At which share of P replaced by As does LiZnP (half-Heusler) have a band gap of 1.33 eV? A deviation of up to 0.04 eV is accepted. The search uses PBE calculations run in GPAW. Runs are possible only at the following settings: 0, 25, 50, 75 and 100 %.

At 75 %, the first run gives 0.75 eV. This value is too low. One run does not show which way to go. A second run is therefore made at 25 %. It gives 1.05 eV. The target is still ahead in the same direction. The run at 0 % gives 1.34 eV. This lies within the tolerance. The search ends after three runs. Interpolating between the runs gives about 0.9 % for exactly 1.33 eV.